### NaTaO3 (Pnma): strain along [001] under uniaxial stress required for a target mean nearest-neighbour distance

Calculations with PET-OMat-S in UPET 0.3.1 serve to find the strain along [001] under uniaxial stress at which the mean nearest-neighbour distance of NaTaO3 (Pnma) equals 2.0921 Å within 0.0010 Å. Runs could be performed at -2, -1, 0, +1 and +2 % and at no other settings.

The search starts at -1 %, which gives 2.0799 Å.

The result is too low, and because stretching a crystal usually moves its atoms apart, the search moves to +1 %, where the value is 2.0914 Å.

The search thus ends after two runs, the target of 2.0921 Å being met within the tolerance.